Search among crystals that contain titanium for a crystal with a prescribed band gap

Among 10 crystals that contain titanium, one with a band gap of 1.90 eV, within 0.10 eV, was sought. The band gap was calculated for one candidate at a time with the unnamed code at the PBEsol level. From earlier calculations, the following values of formation energy are available for the candidates.

| candidate | formation energy (eV/atom) |
|---|---|
| TiTaRu2 (P4/mmm) | -0.5333 |
| HfTiN2 (P4/mmm) | -1.8608 |
| TiSi3O8 (I-42d) | -2.8862 |
| TiGeO4 (I-4m2) | -2.3943 |
| HfTi2MoO8 (Cmm2) | -2.8570 |
| Ti3Mo5 (Im-3m) | -0.0930 |
| Ba2SrTi4PbO12 (I4/mmm) | -3.0171 |
| Ti4CN3 (P4/mmm) | -1.6943 |
| Ti2GeSnO8 (Immm) | -2.4102 |
| K4TiCO6 (C2) | -2.0206 |

Since, for crystals that contain titanium, a higher formation energy has mostly been accompanied by a smaller band gap in earlier results, candidates are chosen with this in view.

The first candidate was HfTi2MoO8, for which a band gap of 0.00 eV was obtained. The value falls short of the target. Accordingly, Ba2SrTi4PbO12, whose formation energy is lower at -3.0171 eV/atom, was calculated next and yielded 1.87 eV. This crystal is therefore the one that was sought, and the search is ended.